# Looking through crystals that contain ruthenium for a set density

Which of 13 crystals that contain ruthenium has a density of 9.0 g/cm³, within 0.3 g/cm³? The density is calculated with PET-OMAD-S in UPET, one candidate at a time.

The mean atomic mass of each candidate is known in advance, as the table shows:

```
candidate     structure  mean atomic mass (u)
TiNbAl4CuRu       P-4m2                    52
TaAlRu2          P4/mmm                   103
RuSn2            I4/mcm                   113
PdRu             P4/mmm                   104
PtRu3        Cu3Au type                   125
Al4CuRu            I422                    45
Ti4BeRu3          Im-3m                    63
LaRu3B2          P6/mmm                    77
Ga2IrRu         Heusler                   108
NbAl2Ru3          P-3m1                    75
NbRuW2O8           Cmmm                    57
Sr2TiRuO6        P4/mmm                    42
RuP4             P2_1/c                    45
```

Past calculations on crystals that contain ruthenium point to a trend. A higher mean atomic mass mostly comes with a higher density. This guides the choice of candidates.

1. The first candidate is RuSn2. Its density comes out at 9.8 g/cm³.
2. That is too high, so the next candidate should have a lower mean atomic mass. The choice is Ga2IrRu, whose mean atomic mass is 108 u. It gives 13.3 g/cm³.
3. The guide misleads here. The result for Ga2IrRu moved away from the target, showing that the mean atomic mass is not everything. We keep going. To bring the value down, the search moved to a lower mean atomic mass: Ti4BeRu3, with 63 u, gave 7.5 g/cm³.
4. By a linear estimate, the target sits at a mean atomic mass of about 75 u. The best match left is NbAl2Ru3, whose mean atomic mass is 75 u. The calculation gives 8.9 g/cm³.

That result is close enough to the target of 9.0 g/cm³. The search ends with this crystal.